Finding the biaxial strain in the (0001) plane that gives LiTaO3 (R3c) a target density

This search asks which biaxial strain in the (0001) plane gives LiTaO3 (R3c) a density of 7.359 g/cm³, within 0.020 g/cm³. The calculations are done with PET-OMat-S in UPET 0.3.1. Runs can be done at -2.4, -1.2, 0, +1.2 and +2.4 %, but not at any setting in between or beyond.

At 0 %, the first result is 7.238 g/cm³. Physics helps here: stretching a crystal usually lowers its density. As the current value is too low, we move to -2.4 %. The result is 7.483 g/cm³. From a straight line through the two latest results, the target should be reached at about -1.2 %. Running at -1.2 %, the nearest option, gives 7.359 g/cm³. This result is close enough, so no further runs are needed.

The runs discussed so far are summarised below in the order they were done.

| strain (%) | density (g/cm³) |
|---|---|
| 0 | 7.238 |
| -2.4 | 7.483 |
| -1.2 | 7.359 |